Using PBE in Elk 10.4.9, we look for the biaxial strain in the (001) plane at which Mg2SO (P4/mmm) reaches a minimum direct gap of 3.27 eV, allowing 0.01 eV either way. Before these calculations, all structures were relaxed with PBEsol. Only a fixed set of settings is available for runs, namely -1, -0.5, 0, +0.5 and +1 %.

The first run, at +1 %, gives 3.14 eV. With the first run at one end of the range and its value too low, the remaining choices all lie on one side. Running +0.5 % gives 3.18 eV.

From a straight line through the last two points, the target should be at roughly -0.62 %. At -0.5 %, the nearest setting, we get 3.24 eV. A straight line through the last two runs reaches the target at about -1.00 %. The nearest available setting is -1 %, which gives 3.27 eV. The target of 3.27 eV is met within the tolerance, and the search ends here.

Here are all the runs described above, in the order we did them:

| strain (%) | minimum direct gap (eV) |
|---|---|
| 1 | 3.14 |
| 0.5 | 3.18 |
| -0.5 | 3.24 |
| -1 | 3.27 |